## Locating a target minimum direct gap for VIn2PO8 (Amm2) by scanning the biaxial strain in the (001) plane

This work finds, by HSEsol calculations with VASP, the biaxial strain in the (001) plane for which the minimum direct gap of VIn2PO8 (Amm2) equals 4.599 eV to within 0.010 eV. Geometry relaxation had been carried out with r2SCAN before these calculations. Within this study, simulations are restricted to 0, +1.2, +2.4 and +3.6 %.

At +3.6 %, the initial calculation yields 4.391 eV.

Starting from the outermost setting produced a result that was too low. This leaves one side of the range, and +1.2 % is tried next, giving 4.596 eV. This value is within the tolerance, and the search stops here after two runs.